**Matching a target Debye temperature among crystals that contain sulfur**

The search looked for a Debye temperature of 239.7 K, within 10.0 K, among 15 crystals that contain sulfur. Each candidate was calculated in turn in MACE at the MACE-MPA-0 level.

Earlier calculations had given the mean nearest-neighbour distance for each candidate, listed in the table below.

```
candidate	structure	mean nearest-neighbour distance (Å)
MgAl4CdS8	F-43m	2.443
Sr4TeS3	Pm-3m	3.127
VTl3SeS3	R3m	2.524
Sr6Si2SO	C2/m	2.727
ZnBeS2	P3m1	2.176
Cd6TeSe2S3	P3m1	2.630
CuHgTeS	P-4m2	2.479
BeHgS2	R3m	2.230
Zn3TeSeS	Imm2	2.478
Cr3FeS8	R-3	2.296
Zr4SeC2S	P-3m1	2.439
BaSnSO2	P4/mmm	2.396
Ga3CuP2S2	P-4m2	2.346
BPS4	I-4	1.959
GeSnTeS	R3m	2.800
```

The search was guided by a trend seen earlier for crystals that contain sulfur: where the mean nearest-neighbour distance was larger, the Debye temperature was mostly lower. The search began with BPS4, which gave 368.6 K. The value lay above the target, so ZnBeS2, with a larger mean nearest-neighbour distance (2.176 Å), followed. It gave 440.4 K. The value for ZnBeS2 ran against the rule of thumb. The mean nearest-neighbour distance was therefore not the only factor. A candidate with a larger mean nearest-neighbour distance was needed because the result was too high. Cd6TeSe2S3, with 2.630 Å, gave 178.2 K. Drawing a straight line through the previous two results pointed to a mean nearest-neighbour distance of about 2.524 Å. Among those left, VTl3SeS3 (2.524 Å) was closest. Its result was 140.2 K. Against expectation, VTl3SeS3 moved the result away from the target, showing that the mean nearest-neighbour distance did not settle the matter. A candidate with a smaller mean nearest-neighbour distance was needed because the result was too low. Cr3FeS8, with 2.296 Å, gave 541.5 K. From the last two results, a straight line gave a mean nearest-neighbour distance of about 2.467 Å for the target. Zn3TeSeS, at 2.478 Å, was the nearest remaining crystal and gave 245.0 K. The search ended here, since this was the crystal that had been sought.